### Solution: choosing one of the films with (110) faces that contain silicon by its electron affinity

I search 13 films with (110) faces that contain silicon for an electron affinity of 3.550 eV, allowing 0.100 eV. One candidate at a time, I compute the electron affinity with HSE06@PBE in GPAW. I took the crystal structures from earlier relaxations with PBEsol. For each candidate I already know the band gap from earlier calculations:

```
candidate        crystal structure                     film  band gap (eV)
ZrSiO4(110)               I4_1/amd                    9.4 Å           6.40
SnSiO4(110)                 C222_1                   15.3 Å           4.34
Si2N2O(110)                      –    9 Å, N at the surface           5.16
SiGe7(110)                    C2/m         13.0 Å, H-capped           1.14
MgSiN2(110)                  I-42d                    6.5 Å           3.65
MgSiP2(110)                  I-42d                    8.1 Å           1.83
Si3GeC2(110)                C222_1                    9.1 Å           0.95
SiGe2Sn(110)                 I-42d          4.1 Å, H-capped           2.54
Cs2SiF6(110)                 Fm-3m                   12.5 Å           8.59
Y2Si2O7(110)                  C2/m                   16.1 Å           5.98
Mg2BeSi3N6(110)                  –  10 Å, Be at the surface           4.19
Si(110)                    diamond         15.4 Å, H-capped           1.48
In2Si2O7(110)                 C2/m                   10.4 Å           4.16
```

In earlier results for films with (110) faces that contain silicon, the electron affinity is mostly smaller when the band gap is larger. This tells me which candidate to try. For Si2N2O(110), my first candidate, I obtain 2.535 eV. To bring the value up I need a smaller band gap, so I calculate MgSiN2(110) (3.65 eV) and find 2.509 eV. This is against the rule of thumb: MgSiN2(110) lies further from the target. Other factors besides the band gap matter, so I keep searching. Since that falls short, I pick Si(110), with the smaller band gap of 1.48 eV. Its result is 3.511 eV. That matches the target of 3.550 eV within the tolerance, so I stop here.